I want to know at which strain along [010] under uniaxial stress the minimum direct gap of La2Ti2O7 (Cmc2_1) comes to 2.857 eV, within 0.005 eV. To find out, I run PBEsol calculations in VASP. The settings at which I am able to carry out runs are -3.6, -2.4, -1.2 and 0 %.

A run at 0 % comes first, and it yields 2.919 eV. My first run used a setting at the end of the range, and its value came out too high. Only settings on one side remain, so I try −2.4 % next, which gives 2.856 eV. That is close enough to the target of 2.857 eV, and I stop after two runs. Between the runs, an interpolation places exactly 2.857 eV at roughly −2.36 %.